### A search through films that contain tellurium for a given surface energy

We search 12 films that contain tellurium for a surface energy of 0.136 J/m², within 0.020 J/m². Each candidate needs its own calculation. These use SevenNet-l3i5 in SevenNet 0.13.0. Previous calculations provide the mean nearest-neighbour distance for all candidates. They are listed in the following table.

| candidate | crystal structure | film | mean nearest-neighbour distance (Å) |
|---|---|---|---|
| Zn2TeSe(11-20) | R3m | 6.3 Å | 2.4832 |
| Mg5Te2S3(100) | I-4m2 | 4.3 Å | 2.4970 |
| MgZn2Cd2Te5(010) | Imm2 | 4.5 Å | 2.6770 |
| HgZnTe2(11-20) | P3m1 | 6.8 Å | 2.6838 |
| Sn2Te5(100) | C2/m | 5.8 Å | 2.9059 |
| Cr3Te2Se(11-20) | P-6m2 | 3.8 Å | 2.6718 |
| Cd3TeSeS(010) | Cm | 8.8 Å | 2.5937 |
| PtTe(10-11) | R-3m | 13.5 Å | 2.5945 |
| MgHgTeSe(11-20) | R3m | 4.4 Å | 2.6191 |
| FeTe2(001) | Pnnm | 7.8 Å | 2.4517 |
| RuSbTe(001) | P2_1/c | 9.1 Å | 2.5750 |
| Pt3Te4Se2(010) | Cm | 7.9 Å | 2.5642 |

Among films that contain tellurium, a larger mean nearest-neighbour distance mostly goes with a lower surface energy. This is known from earlier results. It guides the choice of candidates. We begin with PtTe(10-11), which gives 0.718 J/m². The last result is too high. We therefore try Sn2Te5(100), whose mean nearest-neighbour distance of 2.9059 Å is larger. This gives 0.086 J/m². Too low. We move to a smaller mean nearest-neighbour distance and choose HgZnTe2(11-20) (2.6838 Å). The result is 0.108 J/m². The result is below the target. The next candidate should have a smaller mean nearest-neighbour distance. We take MgZn2Cd2Te5(010), whose mean nearest-neighbour distance is 2.6770 Å. It gives 0.167 J/m². Look at the range of mean nearest-neighbour distance that the search points to. It runs from 2.6770 Å to 2.6838 Å. This range follows from the results so far and from the rule that guided the search. None of the remaining candidates lies in it. Of all crystals tried in the four runs, HgZnTe2(11-20) came nearest, at 0.108 J/m². So the search ends without finding the wanted crystal.